## On the biaxial strain in the (10-10) plane at which ScAl2InN4 (P3m1) attains a set mean nearest-neighbour distance

Target: a mean nearest-neighbour distance of 1.991 Å for ScAl2InN4 (P3m1), within 0.001 Å, reached by adjusting the biaxial strain in the (10-10) plane. Each run is an rVV10 calculation in the unnamed plane-wave code. The available settings are limited to -1, 0, +1 and +2 %.

The search begins at 0 %, which gives 1.978 Å. The value so far is too low. Since stretching a crystal usually moves its atoms apart, +1 % was run next. It gave 1.984 Å. A straight line through the last two runs reaches the target at about +2.2 %. The nearest available setting, +2 %, gives 1.991 Å. At +2 % the result, 1.991 Å, meets the target. The search stops here.